## On the biaxial strain in the (001) plane required for a given volume per atom of Mg2ZnCdSeS3 (Cm)

The question is at which biaxial strain in the (001) plane the volume per atom of Mg2ZnCdSeS3 (Cm) reaches 22.70 Å³, within 0.03 Å³. I approached it with SevenNet-0+D3(BJ) calculations in SevenNet. Runs are possible at -2.4, -1.2, 0, +1.2 and +2.4 % and at no other settings.

At 0 %, the calculation gives 23.08 Å³.

At this point the result is too high. It is known that stretching a crystal usually gives it more volume, so the search moves to -1.2 %. This gives 22.90 Å³.

A straight line through the last two runs reaches the target at about -2.5 %. The nearest available setting is -2.4 %, which gave 22.71 Å³.

This agrees with 22.70 Å³ within the tolerance, so no further runs are needed.

Below is a summary of every run mentioned above, listed in the order in which it was made.

```
strain (%)	volume per atom (Å³)
0	23.08
-1.2	22.90
-2.4	22.71
```